Finding the pressure that gives Ca2PI (R-3m) its wanted band gap

Which pressure gives Ca2PI (R-3m) a band gap of 1.46 eV, within 0.02 eV, is the question here, and calculations with optB88-vdW in CP2K 2026.2 settle it. We restrict the runs to 0, 2, 4 and 8 GPa, and no intermediate settings are computed.

At 0 GPa, the first calculation yields 1.70 eV. With the first run at the edge of the range and its value too high, every remaining candidate lies on one side. The search turns to 4 GPa and obtains 1.46 eV. The search ends at 4 GPa, where 1.46 eV meets the target after two runs.